# Search over pressure for a target minimum direct gap of AlBN2 (P-6m2)

Calculations with PBE+D3(BJ) in VASP are used to find the pressure at which the minimum direct gap of AlBN2 (P-6m2) comes to 2.18 eV, within 0.02 eV. The runs are limited to 0, 2, 4 and 8 GPa, and no other settings can be calculated.

A first run was made at 0 GPa, giving 2.34 eV. The first run used an extreme setting and gave too high a value. The search can therefore proceed in one direction only, and 2 GPa is selected next. The result is 2.17 eV. The result lies within the tolerance of the target, and no further runs are made. In total, two runs were required. The setting that would give exactly 2.18 eV is estimated at about 1.88 GPa by interpolation between the runs.